# Search among crystals of two elements for a given effective electron mass

Of 14 crystals of two elements, one is sought whose effective electron mass comes to 0.596 mₑ, within 0.040 mₑ. Each candidate is calculated in turn with PBE in Quantum ESPRESSO. From earlier calculations, the candidates have the following values of band gap:

```
candidate     structure  band gap (eV)
TiO2               Pa-3          1.449
SiGe             P2_1/m          0.529
Rb2Te      antifluorite          1.883
Zr3N4             Fd-3m          0.614
CO2               I-4m2          7.612
SiO2             P6_322          5.460
K2Te       antifluorite          2.162
Al2O3              Ia-3          5.222
CuI         zinc blende          1.095
Na2Te      antifluorite          2.018
CaO           rock salt          3.665
CO2              P3_221          6.129
Hf3N4             Fd-3m          1.014
LiS            P6_3/mmc          0.986
```

The search is guided by a trend seen in earlier results for crystals of two elements: where the band gap is larger, the effective electron mass is mostly larger as well. The first candidate is CO2 (I-4m2), with an effective electron mass of 1.401 mₑ. To lower the result, a crystal with a smaller band gap is taken: K2Te (2.162 eV). Its result is 0.302 mₑ. The last two results, joined by a straight line, call for a band gap near 3.620 eV. Among those left, CaO (3.665 eV) is closest. It gives 0.576 mₑ. This is the crystal that was looked for, and the search stops here.